Selection by Debye temperature from crystals of three elements

This entry searches 17 crystals of three elements for a Debye temperature of 493.0 K within 20.0 K, calculating one candidate at a time by SevenNet-l3i5 in SevenNet.

The mean nearest-neighbour distance of each candidate is known from earlier calculations and is listed below.

| candidate | structure | mean nearest-neighbour distance (Å) |
|---|---|---|
| Ru8Si7Ge | R3 | 2.40 |
| InCdAg2 | Pmm2 | 2.97 |
| CoNiPd2 | Cm | 2.54 |
| ZrMoN2 | P-3m1 | 2.26 |
| Si4Se7S | C2 | 2.27 |
| Rh3Ge2Se2 | R-3m | 2.49 |
| Fe5Co4Pt | P4/mmm | 2.40 |
| Mn2FeSn | Ama2 | 2.50 |
| Ti3Co8W | R3m | 2.46 |
| ZnHgSe2 | P3m1 | 2.56 |
| SrTiO3 | cubic perovskite | 2.14 |
| MnNi9Pt2 | P-3m1 | 2.54 |
| ScNbO4 | P2_1 | 2.03 |
| GaInSe2 | P2/m | 2.83 |
| RuBiO3 | R3c | 2.13 |
| SrMg2Bi2 | P-3m1 | 3.08 |
| MnCoB2 | Amm2 | 1.97 |

In earlier results for crystals of three elements, crystals with a larger mean nearest-neighbour distance mostly had a lower Debye temperature. I rely on this when picking the next candidate. ZnHgSe2 comes first and gives 173.9 K. To bring the value up I take ScNbO4, whose mean nearest-neighbour distance of 2.03 Å is smaller. It yields 610.7 K. A linear estimate from the last two results places the target near a mean nearest-neighbour distance of 2.17 Å. The closest remaining candidate is SrTiO3 (2.14 Å). It gives 642.1 K. Contrary to the rule of thumb, SrTiO3 lands further from the target. The mean nearest-neighbour distance evidently does not decide everything, and the search goes on. Since the result lies above the target, I choose a candidate with a larger mean nearest-neighbour distance. It is Ru8Si7Ge (2.40 Å), and the result is 358.1 K. A straight line through the last two results puts the target at a mean nearest-neighbour distance of about 2.28 Å. Of the candidates left, Si4Se7S comes nearest with 2.27 Å, and it gives 212.1 K. The result for Si4Se7S moved away from the target, against the rule of thumb, so mean nearest-neighbour distance is not all that counts. I continue the search. Since the result lies below the target, I choose a candidate with a smaller mean nearest-neighbour distance. It is ZrMoN2 (2.26 Å), and the result is 499.1 K. This crystal meets the target of 493.0 K, so the search ends here.